So here's the problem: of 8 crystals of two elements, which one has a band gap of 2.190 eV, to within 0.200 eV? We'll compute the band gap one candidate at a time, with rSCAN in VASP. Just so it's clear, the relaxation of the structures was done earlier, with HSE06.

What we already know for every candidate is the mean atomic mass, listed here.

| candidate | structure | mean atomic mass (u) |
|---|---|---|
| CdSe | P6_222 | 95.7 |
| HfO2 | P2_1/c | 70.2 |
| In3Ru | P4_2/mnm | 111.4 |
| La2O3 | P-3m1 | 65.2 |
| GeSe2 | I-42d | 76.9 |
| ZnSe | P6_222 | 72.2 |
| SiN2 | Pa-3 | 18.7 |
| In3Os | P4_2/mnm | 133.7 |

For crystals of two elements, the mean atomic mass and the band gap have mostly moved in opposite directions in earlier results: a higher mean atomic mass, a smaller band gap. That tells us where to look next. Let's begin with In3Ru. Its band gap is 0.341 eV. The result is below the target, so we pick a crystal with a lower mean atomic mass, namely GeSe2 at 76.9 u, and get 2.057 eV. So this crystal is the match, and the search ends after two runs.